# Control of the strain along [001] under uniaxial stress to set the minimum optical phonon frequency of VFeSb (half-Heusler)

The target is a minimum optical phonon frequency of 206 cm⁻¹ ± 1 cm⁻¹ for VFeSb (half-Heusler). The strain along [001] under uniaxial stress is varied and each setting is evaluated with PBEsol in VASP. Calculations are available only at the following settings: 0, +0.5, +1 and +1.5 %.

At 0 %, the initial calculation yields 223 cm⁻¹. With the first result, obtained at the end of the range, exceeding the target, the remaining candidates all lie on one side. +1 % follows and yields 211 cm⁻¹. A linear fit to the two most recent results places the target near +1.42 %. At +1.5 %, the nearest setting available, the result is 206 cm⁻¹. This agrees with the target within the tolerance. The search ends after three runs.